We look for the share of N replaced by C that brings the density of Ti2N (I4_1/amd) to 4.671 g/cm³, within 0.020 g/cm³, using PBEsol calculations in Quantum ESPRESSO. Only the settings 0, 25, 50, 75 and 100 % are available for calculation.

We start at 50 % and obtain 4.747 g/cm³. This exceeds the target. A second setting, 100 %, tells us more: it gives 4.580 g/cm³. Fitting a straight line to the last two runs, we expect the target at about 73 %. The run at 75 %, the nearest setting, returns 4.663 g/cm³. This one is within the tolerance, and the search finishes.

The table below lists every run described above, in the order we carried them out.

```
share replaced (%)  density (g/cm³)
50                            4.747
100                           4.580
75                            4.663
```